Our aim is to tune the biaxial strain in the (110) plane until the minimum direct gap of BaSrTi2O6 (P4/mmm) equals 1.990 eV within 0.004 eV, with every step computed using PBEsol in GPAW 26.7.0. The settings available for the runs are limited to -1.5, -1, -0.5 and 0 %.

The first run, at −1.5 %, gives 1.959 eV.

With the first setting at the end of the range giving a value that is too low, there is only one direction left in which to look. The search therefore continues with −1 %, which yields 1.990 eV. Since this is within the tolerance, no further runs are needed, and the search ends after two runs.